The aim is a minimum direct gap of 3.323 eV for Y2Ti2O7 (Fd-3m), within 0.002 eV, by changing the biaxial strain in the (111) plane. Each setting was calculated with r2SCAN, using the unnamed plane-wave code. Since the calculations can only be done at -1.6, -0.8, 0, +0.8 and +1.6 %, the question really comes down to which of these settings gets closest.

A first run at -1.6 % gives 3.328 eV. Starting at an extreme setting has a useful consequence here: the value was too high, so every remaining candidate lies on the same side. The next run used 0 % and returned 3.301 eV.

The target lies between the results at -1.6 % and 0 %, so the next run is at -0.8 %, between the two. It gives 3.316 eV. Between -1.6 % and -0.8 % there is no setting left to try, and neither result is within the tolerance of the target. The target, 3.323 eV, lies between them. The nearest result is that of -1.6 %, 3.328 eV, and a linear interpolation puts the crossing at about -1.27 %.